# Selection of crystals that contain zinc by minimum direct gap

Which of 13 crystals that contain zinc has a minimum direct gap of 2.5 eV, to within 0.1 eV? To answer this, the minimum direct gap is calculated for individual candidates in turn, using r2SCAN in the unnamed code.

The mean atomic mass of each candidate is already known and is listed below.

\begin{tabular}{lr}
\hline
candidate & mean atomic mass (u) \\
\hline
TiZnO3 (Pna2\_1) & 32.2 \\
ZnPbTeSe (P3m1) & 119.8 \\
LaZnSbO (P4/nmm) & 85.5 \\
ZnTeH4N2 (P2\_1) & 28.1 \\
Zn3Cd3Se2S4 (P3m1) & 68.3 \\
SrZn2O3 (Immm) & 44.4 \\
Zn2HgS3 (I2\_12\_12\_1) & 71.3 \\
ZnWN2 (P6\_3/mmc) & 69.3 \\
ZnGaIn3CdO8 (R3m) & 51.4 \\
ZnCd2Se3 (Imm2) & 87.9 \\
Li2ZnSiS4 (Pmn2\_1) & 29.4 \\
ZnAl3GaCdO8 (R3m) & 32.6 \\
MgZnCd4Te6 (Cm) & 108.7 \\
\hline
\end{tabular}

Within crystals that contain zinc, earlier results show a smaller minimum direct gap for most of those with a higher mean atomic mass. This serves as a guide in choosing among the candidates. The initial candidate is LaZnSbO, which gives 0.2 eV. Since the result falls short of the target, the next candidate should have a lower mean atomic mass. This is ZnTeH4N2 (28.1 u), which gives 2.8 eV. A linear estimate from the last two results places the target near a mean atomic mass of 34.7 u. The closest remaining candidate is ZnAl3GaCdO8, at 32.6 u. Its result is 3.5 eV. Contrary to the rule of thumb, the result for ZnAl3GaCdO8 is further from the target than before. This shows that the mean atomic mass is not all that matters, and the search goes on. With the result too high, a candidate with a higher mean atomic mass is selected, namely Zn3Cd3Se2S4 at 68.3 u. It yields 1.7 eV. Using a linear estimate from the last two results, the target corresponds to a mean atomic mass of about 52.4 u. ZnGaIn3CdO8 is closest with 51.4 u, and its calculation yields 1.8 eV. With the result too low, a candidate with a lower mean atomic mass is selected, namely SrZn2O3 at 44.4 u. It yields 2.5 eV. This crystal meets the target of 2.5 eV within the tolerance and is the one sought.